## Using strain along [100] under uniaxial stress to steer SiS2 (I-42d) toward a chosen minimum direct gap

Target: a minimum direct gap of 3.645 eV for SiS2 (I-42d), with a tolerance of 0.008 eV. The setting to vary is the strain along [100] under uniaxial stress, and the calculations use r2SCAN in the unnamed plane-wave code. The settings available for the runs are -4.5, -3, -1.5 and 0 %, and no others.

Run one is at -4.5 %. It gives 3.538 eV.

The value from the first run, made at the extreme setting, is too low. With only one direction left, we take -1.5 % next. The result is 3.645 eV.

That result is close enough to the target of 3.645 eV, and we stop after two runs.